The target is a formation energy of -3.06 eV/atom, within 0.08 eV/atom. There are 11 crystals of space group Cmcm to choose from. Candidates are calculated one by one, using HSE06 in the unnamed plane-wave code.

For each candidate, the mean atomic mass is known in advance. It is shown below.

| candidate | mean atomic mass (u) |
|---|---|
| Ti2Ta | 92 |
| NaBF4 | 18 |
| TiAlAg2 | 73 |
| SrO2 | 40 |
| BaZnO2 | 59 |
| VGa | 60 |
| ZrGa2 | 77 |
| Hf3AlN | 115 |
| NiMoO4 | 36 |
| V3Ru | 63 |
| Ta3Ru | 161 |

Earlier results cover crystals of space group Cmcm. In them, the formation energy is mostly higher where the mean atomic mass is higher. This helps decide which candidate to try. The first candidate is Ta3Ru. Its formation energy comes out at -0.34 eV/atom. That is too high. So the next crystal should have a lower mean atomic mass. The choice is BaZnO2, with a mean atomic mass of 59 u. It gives -2.09 eV/atom. The value is too high. The next crystal, NiMoO4, has a lower mean atomic mass: 36 u. It gives -1.82 eV/atom. The result for NiMoO4 moved away from the target. This goes against the rule of thumb. So the mean atomic mass is not all that counts. The search goes on. Since the result is too high, we choose a crystal with a lower mean atomic mass. This is NaBF4, at 18 u. Its result is -3.10 eV/atom. The value lies within the tolerance. The crystal we wanted has been found.